This workflow looks for the pressure that brings the lattice parameter a of IrWMoO9 (P4mm) to 3.767 Å, with a tolerance of 0.003 Å. The calculations use PBEsol in VASP. Only the settings 0, 3, 6 and 12 GPa can be computed.

Starting at 0 GPa, the calculation returns 3.784 Å.

So far the value is too high. It is known that pressure usually shortens the lattice parameters, and this points to 3 GPa as the next setting. The run there returns 3.768 Å. This result is within the tolerance, so the search ends here.